At which strain along [111] under uniaxial stress does the minimum optical phonon frequency of Li2O (antifluorite) reach 422 cm⁻¹, within 4 cm⁻¹? We answer this with PBEsol calculations in VASP 6.6.1. Runs can be performed at 0, +1.5, +3 and +4.5 %, but not at any intermediate setting.

Starting at 0 %, we obtain 451 cm⁻¹. The first run used an end setting of the range and gave a value that is too high, so only settings on one side remain. We therefore continue with +3 %, which gives 398 cm⁻¹.

By a linear estimate the target lies near +1.6 %. The nearest setting we can use is +1.5 %, which gives 424 cm⁻¹. This is within the tolerance, so the search ends here after three runs.